We search 15 crystals that contain molybdenum for a density of 4.593 g/cm³, within 0.100 g/cm³. Candidates are calculated one by one with rev-vdW-DF2 in Quantum ESPRESSO 7.5. We already have the mean atomic mass for all candidates. The table lists it.

```
candidate           mean atomic mass (u)
ZrW2MoS8 (P-6m2)                   67.61
TaMoSe2S2 (P3m1)                   83.16
TiReMo2S8 (P-6m2)                  56.87
VMoP2Cl2 (P-6m2)                   46.62
ReMoSn2Se8 (P3m1)                  95.95
Mo3TeSe5 (Cm)                      90.03
Mo2TeS3 (P-3m1)                    69.28
WMoTe4 (Pmmn)                     131.70
ReMoS4 (Pmmn)                      68.40
Mo2Te2SeS (P3m1)                   93.02
MoSn2S6 (R-3)                      58.41
WMoO6 (Amm2)                       46.97
TiMo4Te6Se4 (P3m1)                100.88
TaWMo2Se8 (P3m1)                   99.04
WMoO6 (Pmc2_1)                     46.97
```

Earlier results on crystals that contain molybdenum show mean atomic mass and density rising together in most cases. So a higher mean atomic mass points to a higher density.

We start with WMoTe4, which gives 8.526 g/cm³. This lies above the target. We move to a lower mean atomic mass and pick VMoP2Cl2 (46.62 u). It gives 4.591 g/cm³. This is the crystal we looked for.